We looked for the share of Ta replaced by Ag that brings the density of states near the Fermi level of Ta (bcc) to 1.35 states/eV per atom (tolerance 0.05 states/eV per atom), calculating with PBEsol in GPAW 26.7.0. We can carry out calculations at 0, 12.5, 75 and 100 %, and at no other settings.

We started at 75 %, which gives 0.57 states/eV per atom. Too low, but a single run gives no direction, so we added a run at 100 %. It gives 0.30 states/eV per atom. The last two points, joined by a straight line, meet the target at about 3 %. We used 0 %, the nearest setting, which gives 1.34 states/eV per atom. This is close enough to 1.35 states/eV per atom, and the search ends after three runs.

All runs are collected in the following table, in the order in which they were performed.

| share replaced (%) | DOS within 0.4 eV of the Fermi level (states/eV per atom) |
|---|---|
| 75 | 0.57 |
| 100 | 0.30 |
| 0 | 1.34 |